Choice of biaxial strain in the (001) plane for a set mean nearest-neighbour distance of ZrGeO4 (I4_1/a)

This entry seeks the biaxial strain in the (001) plane at which ZrGeO4 (I4_1/a) has a mean nearest-neighbour distance of 1.8462 Å. A deviation of 0.0020 Å is accepted. The runs use r2SCAN in the unnamed plane-wave code. Runs are available only at the following settings: 0, +1.5, +3 and +4.5 %.

The search starts at +3 %. The value there is 1.8613 Å.

The value so far is too high. It is known that stretching a crystal usually moves its atoms apart. The next setting is chosen on the side this points to. That setting is +1.5 %. It gives 1.8469 Å.

The result matches the target of 1.8462 Å within the tolerance. The search stops after two runs.